The aim is to find which of 14 crystals of space group P4/mmm has a bulk modulus of 93.2 GPa to within 10.0 GPa. Candidates are taken one at a time and calculated with MACE-MPA-0 in MACE.

Earlier calculations provide the volume per atom of every candidate, as summarized in the following table.

```
candidate  volume per atom (Å³)
ZrNbRu2                   16.90
Co3Ni                     10.93
VMoC2                      9.77
FeCoNi5Pd                 11.70
MgNbC2                    11.38
TiTa2VC4                  10.41
CaMgNb2P4                 18.25
Ti2CuRh                   14.70
Mn6SiGeC2                 11.09
PrMn2Ge2C                 14.99
LiAu2N                    18.07
Zn3Ni2Cu                  12.39
Ti2AlGa                   15.91
SrRuSO2                   16.15
```

In crystals of space group P4/mmm, as earlier results show, the bulk modulus mostly decreases as the volume per atom becomes larger. This served as our guide in the search.

First we calculate ZrNbRu2 and obtain 177.3 GPa. To bring the value down, we take CaMgNb2P4, which has a larger volume per atom (18.25 Å³). This gives 90.4 GPa. This is the crystal we were looking for, so the search ends here.